Screening crystals of space group P4/mmm for a target Debye temperature

The 10 crystals of space group P4/mmm are searched for a Debye temperature of 211 K, within 20 K, by calculating one candidate at a time with SevenNet-l3i5 in SevenNet. Values of mean nearest-neighbour distance for the candidates, taken from earlier calculations:

| candidate | mean nearest-neighbour distance (Å) |
|---|---|
| Ba2TiTaO6 | 2.188 |
| CuIr | 2.674 |
| LaFeSO2 | 2.239 |
| NbNi2Rh | 2.670 |
| Zr2CuPt | 2.851 |
| Cs2CuPBr6 | 2.839 |
| LaLuAl2O6 | 2.022 |
| CoNiPt4 | 2.598 |
| SnPbTe2 | 3.244 |
| GaAlN2 | 2.089 |

Among crystals of space group P4/mmm, those with a larger mean nearest-neighbour distance have mostly had a lower Debye temperature in earlier results, and the choice of candidates follows this.

The first candidate is LaLuAl2O6, with a Debye temperature of 590 K. Too high, hence a larger mean nearest-neighbour distance. Zr2CuPt, at 2.851 Å, gives 210 K. This crystal meets the target 211 K within the tolerance and ends the search after two runs.